Using HSE06 in the unnamed code, we calculate the volume per atom of Ti3Ir (Pm-3n) at several values of the strain along [110] under uniaxial stress until it reaches 15.489 Å³, within 0.005 Å³. Here the available settings are 0, +0.75, +1.5 and +2.25 %, and results exist for no others.

At +1.5 %, the first run gives a value of 15.523 Å³. As the value we have is too high, we use the fact that stretching a crystal usually gives it more volume to decide where to go next. This points to +0.75 %, for which the calculation gives 15.488 Å³. With this result inside the tolerance, the search is finished.